Finding a target defect formation energy among carbon interstitials

Search among 14 carbon interstitials for a defect formation energy of 3.30 eV, within 0.20 eV. Each defect formation energy is calculated separately, with PET-OMAD-S in UPET. From earlier calculations, the maximum shift of a host atom is known for every candidate. It is listed below.

```
candidate,crystal structure,defect,max. shift of a host atom (Å)
TaNbVC3,P3m1,"C interstitial, cell of 25 atoms",0.416
ZrHf3N4,Pmmm,"C interstitial, cell of 33 atoms",1.409
ZrNbN2,Pmma,"C interstitial, cell of 33 atoms",0.662
AlRe2B2,Cmmm,"C interstitial, cell of 26 atoms",0.282
Al9CuAgIr,P4mm,"C interstitial, cell of 25 atoms",0.543
Ti2C,Fd-3m,"C interstitial, cell of 25 atoms",0.068
ZrHf3Ti2N6,P2/m,"C interstitial, cell of 25 atoms",1.302
SiC,P6_3mc,"C interstitial, cell of 33 atoms",0.670
Nb2AlC,P6_3/mmc,"C interstitial, −0.75% biaxial strain in the (0001) plane, cell of 33 atoms",0.190
Ti2InC,P6_3/mmc,"C interstitial, cell of 33 atoms",0.180
Rb2SbBr6,Fm-3m,"C interstitial, cell of 37 atoms",1.321
Tl2Au,I4/mcm,"C interstitial, cell of 25 atoms",0.507
Ti5Se4,I4/m,"C interstitial, cell of 28 atoms",0.881
HfTiCN,R-3m,"C interstitial, cell of 33 atoms",0.669
```

Earlier results for carbon interstitials show a trend. Those with a larger maximum shift of a host atom mostly have a higher defect formation energy. This guides the choice.

1. First candidate: the C interstitial in ZrHf3N4, giving 4.48 eV.
2. Too high. Next comes a crystal with a smaller maximum shift of a host atom, the C interstitial in Rb2SbBr6 (1.321 Å). Result: 3.41 eV.

That is close enough to 3.30 eV. This crystal is the answer.